### Screening crystals that contain indium for a target mean nearest-neighbour distance

Target: a mean nearest-neighbour distance of 2.442 Å, within 0.040 Å, among 10 crystals that contain indium. Each candidate is calculated in turn using PBE+D3(BJ) in the unnamed plane-wave code. Each candidate's mean atomic mass is known in advance:

| candidate | mean atomic mass (u) |
|---|---|
| GaIn3Se4 (Pm) | 91 |
| In2CdSiO4 (P-3m1) | 54 |
| InCuI4 (P3m1) | 114 |
| TaInF5 (Immm) | 56 |
| Ga3InSe2S2 (P3m1) | 68 |
| ZnIn2S4 (P6_3mc) | 60 |
| In2TeSeS (R3m) | 94 |
| In2SeS2 (P-3m1) | 75 |
| InAuI4 (R-3m) | 137 |
| GaInSeS (P3m1) | 74 |

In crystals that contain indium, as earlier results show, a larger mean nearest-neighbour distance mostly accompanies a higher mean atomic mass. The search uses this as a guide.

1. The search starts with InAuI4, which gives 3.009 Å.
2. Above target. Next is In2TeSeS, whose mean atomic mass is lower, at 94 u. It returns 2.721 Å.
3. Too high, so the search moves to a lower mean atomic mass and takes GaInSeS, with 74 u. The result is 2.508 Å.
4. A linear estimate from the last two results places the target near a mean atomic mass of 68 u. The closest remaining candidate is Ga3InSe2S2, at 68 u, which gives 2.456 Å.

Close enough to 2.442 Å, so this crystal is the one looked for.